We want to find the biaxial strain in the (110) plane at which TaIrGe (half-Heusler) has a density of 13.71 g/cm³, to within 0.03 g/cm³, using PBEsol in the unnamed plane-wave code. Because runs can only be done at -2, -1, 0, +1 and +2 %, the question has to be settled at one of these settings.

The search begins at -1 %, where the value is 14.13 g/cm³. Our current value is too high. Physics points the way here: stretching a crystal usually lowers its density. Following that, we moved to 0 % and obtained 13.98 g/cm³. A linear estimate based on the last two runs suggests about +1.8 %, so the next run is at +2 %, which comes out at 13.69 g/cm³. The result is within the tolerance, which completes the search after three runs.